We look for the strain along a shortest lattice vector under uniaxial stress at which ZrHfSn4S12 (single layer) has a band gap of 1.204 eV, within 0.010 eV. All runs use PBE in GPAW 26.7.0. Calculations can be run at 0, +1, +2 and +4 % and at no other settings.

Run 1 at 0 % gives 0.992 eV. Result of the first run: too low, at the end of the range of settings. The search therefore continues on the one remaining side, with +1 %, which gives 1.065 eV. The last two runs, joined by a straight line, point to about +2.9 %. The nearest setting available is +2 %, which gives 1.133 eV. A straight line through the last two runs reaches the target at about +3.0 %. The nearest available setting, +4 %, gives 1.210 eV. This is within tolerance of the target, so the search ends.